The question is which share of Zr replaced by Ti brings the density of Zr3HfO8 (P-4m2) to 6.8 g/cm³, within 0.1 g/cm³. It is answered by PET-MAD-S 1.6 calculations carried out with UPET. Runs are available at 0, 33.3, 66.7 and 100 % and at no intermediate or further settings.

The first run, at 66.7 %, gives 6.5 g/cm³.

Because the value is too low and one point does not give the direction, the next run is at 33.3 %. The result is 6.8 g/cm³.

Since this is close enough to 6.8 g/cm³, the search is complete.